### Choosing the pressure for BaZrAl2O6 (P2_1/c) to reach a set lattice parameter a

We want to find the pressure at which BaZrAl2O6 (P2_1/c) has a lattice parameter a of 5.381 Å, allowing a tolerance of 0.020 Å. The calculations use r2SCAN in VASP 6.6.1. Only the settings 0, 2.5, 5 and 10 GPa were available for the runs.

We begin at 5 GPa, which yields 5.433 Å. Because pressure usually shortens the lattice parameters, a result that is too high tells us which side of the range to try next. We therefore choose 10 GPa and obtain 5.347 Å. Since the settings 5 GPa and 10 GPa are neighbours and their results bracket the target of 5.381 Å without either falling within the tolerance, no available setting satisfies the requirement. The closest is 10 GPa, which gives 5.347 Å. A straight-line estimate puts the target at about 8.0 GPa.